Finding the thickness of a film with (001) faces that gives BaCl2 (Pnma) a chosen surface energy

For BaCl2 (Pnma), the surface energy is to reach 0.309 J/m², within 0.006 J/m². The thickness of a film with (001) faces needed for this is found with PET-MAD-S 1.6 calculations in UPET. The calculations cover only the settings 4.7, 9.4, 14 and 18.7 Å.

The first setting is 4.7 Å. It gives 0.214 J/m².

The opening run used the extreme setting at one end. Its result was too low. So the search moves inward to 9.4 Å. This gives 0.305 J/m².

This meets the target of 0.309 J/m² within the tolerance. The search is complete.